We searched for the biaxial strain in the (001) plane that brought the volume per atom of LiMg2Pt (Heusler) to 16.05 Å³, to within 0.01 Å³, using PBEsol calculations in VASP. Only a fixed set of settings was available for the simulations: -1, -0.5, 0, +0.5 and +1 %.

The search began at 0 %, which gave 16.12 Å³.

With the current value too high, the search drew on a basic fact: stretching a crystal usually gives it more volume. Following it, the next run was made at -1 % and gave 16.02 Å³.

A linear estimate from the last two runs put the target near -0.70 %, so the run was made at -0.5 %, the closest setting available. It gave 16.07 Å³.

Neither of the two neighbouring settings, -1 % and -0.5 %, gave a result within the tolerance, even though 16.05 Å³ lay between their values. The best of them was -0.5 %, with 16.07 Å³. A straight line between the two results met the target at roughly -0.70 %.